The search covers 13 crystals with the half-Heusler structure. Target: a transverse speed of sound of 2.2 km/s, within 0.1 km/s. Each run is one MACE-MPA-0 calculation in MACE for one candidate. We already know the mean nearest-neighbour distance of every candidate from earlier calculations. Here they are.

\begin{tabular}{lr}
\hline
candidate & mean nearest-neighbour distance (Å) \\
\hline
ScRhSe & 2.647 \\
ScNiAs & 2.520 \\
LiZnAs & 2.592 \\
NiReBi & 2.615 \\
YPdSn & 2.900 \\
HfPtGe & 2.671 \\
LiInSn & 2.931 \\
LiZnP & 2.492 \\
CaLiBi & 3.113 \\
ScPdSn & 2.792 \\
LiZnN & 2.125 \\
PdMoSi & 2.519 \\
CoMoSi & 2.408 \\
\hline
\end{tabular}

Earlier results for crystals with the half-Heusler structure show that a larger mean nearest-neighbour distance mostly goes with a lower transverse speed of sound. This guides the choice.

1. The first candidate is CaLiBi. Its transverse speed of sound comes out at 1.7 km/s.
2. Too low. We move to a smaller mean nearest-neighbour distance and pick LiInSn, whose mean nearest-neighbour distance is 2.931 Å. This gives 1.3 km/s.
3. LiInSn breaks the rule of thumb. Its result moved away from the target. Clearly mean nearest-neighbour distance is not the only factor. We go on. Since the result is too low, we choose a crystal with a smaller mean nearest-neighbour distance. This is HfPtGe, at 2.671 Å. Its result is 2.0 km/s.
4. A straight line through the last two results puts the target at a mean nearest-neighbour distance of about 2.597 Å. Of the remaining candidates, LiZnAs comes nearest (2.592 Å). It gives 2.7 km/s.
5. A straight line through the last two results reaches the target at a mean nearest-neighbour distance near 2.648 Å. The closest candidate still left is ScRhSe (2.647 Å), which gives 2.2 km/s.

This is the crystal we wanted. It took five runs.